We look for the biaxial strain in the (111) plane at which ScAl (CsCl type) has a volume per atom of 20.1 Å³, within 0.1 Å³, and run PBE calculations in SIESTA to find it. Runs exist only at the following settings: 0, +1.5, +3 and +4.5 %.

The search begins at 0 %, which gives 19.5 Å³.

The value so far is too low. Since stretching a crystal usually gives it more volume, the search moves to +3 %, which gives 20.6 Å³.

From a linear estimate through the last two points, the target lies near +1.6 %. We take +1.5 %, the nearest setting, and get 20.1 Å³.

The target, 20.1 Å³, is reached within the tolerance, and the search stops.